# Tuning the volume per atom of Si3Ge3SnC (Cm) by biaxial strain in the (001) plane

This search looks for the biaxial strain in the (001) plane that brings the volume per atom of Si3Ge3SnC (Cm) to 21.2 Å³. A deviation of up to 0.1 Å³ is accepted. All runs use GFN1-xTB in tblite 0.8.0. Only the settings -1.5, 0, +1.5 and +3 % were available for the runs.

At 0 %, the calculation yields 20.5 Å³. The result so far is too low. It is known that stretching a crystal usually gives it more volume. The next run therefore uses +1.5 %. It gives 20.8 Å³. Fitting a straight line to the last two runs points to about +3.5 %. We take +3 % as the nearest option. The result is 21.1 Å³. This value meets the target of 21.2 Å³ within the tolerance. The search is complete.